We want to find, among 9 crystals that contain nitrogen, a crystal with an effective hole mass of 0.47 mₑ, allowing 0.01 mₑ either way. The effective hole mass is calculated for one candidate after another with PBE in SIESTA 5.4.2. The geometry of each crystal comes from an earlier relaxation with r2SCAN, a separate method.

The following table collects the minimum direct gap of each candidate from earlier calculations.

| candidate | structure | minimum direct gap (eV) |
|---|---|---|
| InAlN2 | P3m1 | 0.479 |
| YZrNO2 | Pmma | 1.103 |
| YGa2BN4 | P3m1 | 1.797 |
| Ba3Si6N2O12 | P-3 | 5.152 |
| GaAlN2 | P3m1 | 2.719 |
| YAlN2 | P4/nmm | 0.317 |
| Ga2InBN4 | P3m1 | 1.074 |
| MgGeN2 | R-3m | 2.866 |
| AlB2PN2 | I-4m2 | 1.394 |

A useful pattern from earlier results: among crystals that contain nitrogen, a larger minimum direct gap mostly comes with a larger effective hole mass. We will use this as a guide.

The first candidate is InAlN2, and its effective hole mass comes out as 0.45 mₑ. We are below the target, so we go to Ga2InBN4, whose minimum direct gap of 1.074 eV is larger. This gives 0.46 mₑ. This is within the tolerance of the target, so this crystal is the one we were looking for.